## Candidates among crystals of four elements for a wanted effective hole mass

The question was which of these 10 crystals of four elements has an effective hole mass of 3.723 mₑ, give or take 0.100 mₑ. I ran the candidates one by one with PBE+D3(BJ) in SIESTA. I didn't relax the structures with the method used here. They had been relaxed with PBEsol beforehand. From earlier calculations, the candidates have the following band gaps.

\begin{tabular}{lr}
\hline
candidate & band gap (eV) \\
\hline
Zn2CdSeS2 (P3m1) & 0.943 \\
Cs4SnPb3Cl12 (Im-3m) & 1.558 \\
Al2GaInSe6 (Pm) & 0.888 \\
Al2Ga2InP5 (Pm) & 1.368 \\
MgCd2HgTe4 (Pm) & 0.849 \\
Mg2Hg2OF6 (Pmmn) & 2.148 \\
Mg2SiGeO6 (Cc) & 3.582 \\
AlB2AsP2 (I-4m2) & 0.614 \\
B3SbAsP (Cm) & 0.721 \\
La2AlGaO6 (P4/mcc) & 3.489 \\
\hline
\end{tabular}

I chose by band gap. In earlier results for crystals of four elements, crystals with a larger band gap mostly have a larger effective hole mass.

B3SbAsP came first, with a result of 0.257 mₑ. The value was too low, so the next candidate needed a larger band gap. Mg2SiGeO6 has 3.582 eV. Its result was 3.760 mₑ. That matches 3.723 mₑ within the tolerance. This is the one. It took two runs.